Using ABINIT with G0W0@PBE, we search for the pressure at which LiZnP (half-Heusler) reaches a band gap of 1.847 eV, within 0.010 eV. These calculations start from structures that had been relaxed with PBEsol, not with the method used for the values themselves. Calculations are available only at the following settings: 0, 4, 8 and 12 GPa.

The search begins at 0 GPa, where the result is 1.882 eV.

Since the first run already sat at one end of the range of settings and its value was too high, the remaining candidates all lie on one side of it. Of these, 4 GPa comes next, and it gives 1.816 eV. The results for 0 GPa and 4 GPa enclose the target of 1.847 eV. These two settings are neighbours, so there is nothing in between to try, and neither result lies within the tolerance. The closest result is the one for 4 GPa, namely 1.816 eV. On a straight line between the two, the target corresponds to roughly 2.1 GPa.